Among 9 crystals of space group Cm, we seek one with an effective hole mass of 0.32 mₑ within 0.03 mₑ. The calculations use LDA as implemented in CP2K 2026.2, one candidate at a time. The crystal structures were relaxed beforehand with PBE+D3(BJ). Previous calculations provide the minimum direct gap for all candidates. The table below collects them.

| candidate | minimum direct gap (eV) |
|---|---|
| Mo4Se7S | 1.115 |
| MgSn5O6 | 1.265 |
| Bi2Sb2Te3S3 | 0.375 |
| Ga3Se2S | 0.713 |
| Ga2In2TeS3 | 0.487 |
| AsPN2Cl4 | 2.773 |
| Mo2TeS3 | 1.258 |
| Si3Ge3As2P4 | 0.508 |
| AlGaIn4Se3S3 | 1.298 |

The choice of candidates follows a trend in earlier results for crystals of space group Cm. There, a larger minimum direct gap mostly comes with a larger effective hole mass.

The search begins with AsPN2Cl4. Its effective hole mass is 2.78 mₑ.

Since the value is above the target, we try Si3Ge3As2P4, with a smaller minimum direct gap of 0.508 eV. This gives 0.31 mₑ.

With this result inside the tolerance, the search identifies this crystal and stops.